I want to know at which biaxial strain in the (001) plane the band gap of SiGe2SnO8 (C2/m) reaches 5.37 eV, within 0.07 eV. I answer this with PBE0@PBE calculations in GPAW. The geometries come from an earlier relaxation with LDA. The available runs cover -3, -1.5, 0, +1.5 and +3 % and nothing in between.

My first calculation is at 0 %. It gives 4.87 eV. The value is too low. With a single run I cannot tell the direction, so I make a second run at −3 %, which gives 5.50 eV. The target sits between the values at −3 % and 0 %. At −1.5 %, in between, I get 5.16 eV. The search ends without a match. The target, 5.37 eV, falls between the results for the neighbouring settings −3 % and −1.5 %, and neither of them is close enough. I list −3 % as the nearest, with 5.50 eV. Interpolating linearly between the two, I would expect the target at about −2.4 %.